A lattice parameter a of 4.52 Å, within 0.01 Å, was sought for BP (zinc blende) by varying the pressure. All runs were performed with PBE in VASP. Only the values 0, 5, 10 and 20 GPa can be sampled in the calculations.

Initially, a value of 4.55 Å was obtained at 0 GPa. The result up to this point was too high. This, together with the fact that pressure usually shortens the lattice parameters, led to 5 GPa being calculated next, and 4.50 Å was obtained. The search was concluded without success. Neighbouring settings 0 GPa and 5 GPa give results on either side of 4.52 Å, but outside the tolerance. A linear estimate puts the target at roughly 3.0 GPa, while the best available result is 4.50 Å, for 5 GPa.